The minimum direct gap of ZnS (P6_3mc) as the thickness of a film with (10-10) faces is varied

We sought the thickness of a film with (10-10) faces at which the minimum direct gap of ZnS (P6_3mc) reaches 1.742 eV, within 0.010 eV. The minimum direct gap was calculated with PBEsol+D3 in GPAW. We took the structures from earlier relaxations with PBE. Only 6.7, 10, 13.3 and 16.7 Å are available as settings for the runs.

A first calculation at 6.7 Å yields 2.106 eV. The result of the first run was too high. That run used a setting at the end of the range, so only one side was left to search. With 13.3 Å, the value was 1.773 eV.

We went further in the same direction, to 16.7 Å. This gives 1.744 eV. The result is close enough to 1.742 eV, so no further runs were needed.

Each run from the steps above is given in the table below, in the order performed.

| thickness (Å) | minimum direct gap (eV) |
|---|---|
| 6.7 | 2.106 |
| 13.3 | 1.773 |
| 16.7 | 1.744 |